Search over thickness of a film with (001) faces for a wanted density of states near the Fermi level of TiSi2 (Cmcm)

Using GPAW with PBEsol, the search determines the thickness of a film with (001) faces at which the density of states near the Fermi level of TiSi2 (Cmcm) equals 0.343 states/eV per atom, within a tolerance of 0.010 states/eV per atom. The available settings are 5.3, 7.1, 8.9 and 10.7 Å, and runs at any other setting are not possible.

The first run, at 10.7 Å, gives 0.321 states/eV per atom.

With the starting setting at the edge of what is available and its result below the target, the search can only proceed in one direction. It moves to 8.9 Å, where the calculation returns 0.348 states/eV per atom. Since the result falls inside the tolerance, the search is complete after two runs.